Using PET-MAD-S 1.6 in UPET, candidates from 12 crystals of space group Amm2 that contain arsenic are calculated one after another to find a shear modulus of 13.3 GPa, within 1.0 GPa.

From earlier calculations, the mean nearest-neighbour distances of the candidates are as follows.

```
candidate      mean nearest-neighbour distance (Å)
AlGaIn2SbAs3                                  2.55
In4As3P                                       2.60
Al4SbAsP2                                     2.44
MgRu6As2P2                                    2.42
Na4Au2SbAs                                    2.83
Al4SbAs3                                      2.49
SrCa3Zn2As4                                   2.55
GaIn3Sb3As                                    2.65
Al3In3Sb2AsP3                                 2.51
In3TlAs3P                                     2.62
Ga4As3P                                       2.41
Al3GaSbAs2P                                   2.45
```

Earlier results for crystals of space group Amm2 that contain arsenic show that those with a larger mean nearest-neighbour distance mostly have a lower shear modulus, and this guides the choice.

The first candidate is Al4SbAsP2, with a shear modulus of 38.4 GPa. Too high. Next comes In3TlAs3P, whose mean nearest-neighbour distance is larger, at 2.62 Å, and its result is 24.3 GPa. With the result too high, GaIn3Sb3As is chosen for its larger mean nearest-neighbour distance of 2.65 Å. It yields 22.6 GPa. The last two results, joined by a straight line, point to a mean nearest-neighbour distance near 2.81 Å. Next is Na4Au2SbAs, whose mean nearest-neighbour distance of 2.83 Å is closest, and it gives 13.2 GPa. Here the search stops, since this crystal meets the target within the tolerance.